Using LAMMPS 22 Jul 2025 at the EAM level, we search for the strain along [100] under uniaxial stress that brings the mean nearest-neighbour distance of W2Mo (Fmmm) to 2.7260 Å within 0.0010 Å. Runs are available at -3, -1.5, 0, +1.5 and +3 % and at no intermediate values.

A first calculation at -1.5 % returns 2.7312 Å.

Because stretching a crystal usually moves its atoms apart, a result that is too high points to -3 % as the next setting. This run gives 2.7257 Å. Since this matches the target of 2.7260 Å within the tolerance, no further runs are needed.